Determination of the pressure that gives Na2SeO (P-6m2) the required density

The aim is to find the pressure at which the density of Na2SeO (P-6m2) reaches 3.208 g/cm³, within 0.040 g/cm³. This is determined by calculations with PBE in VASP. The set of admissible settings is restricted to 0, 2.5, 5 and 10 GPa.

At 0 GPa, the starting point, the calculation returns 2.958 g/cm³. With the value too low, the relation that pressure raises the density determines the side on which to continue. The run at 5 GPa returns 3.402 g/cm³.

The straight line through the two latest results crosses the target at about 2.8 GPa. Accordingly, the next run is made at 2.5 GPa, the closest available setting. It gives 3.205 g/cm³. As this lies within the tolerance, the search terminates here.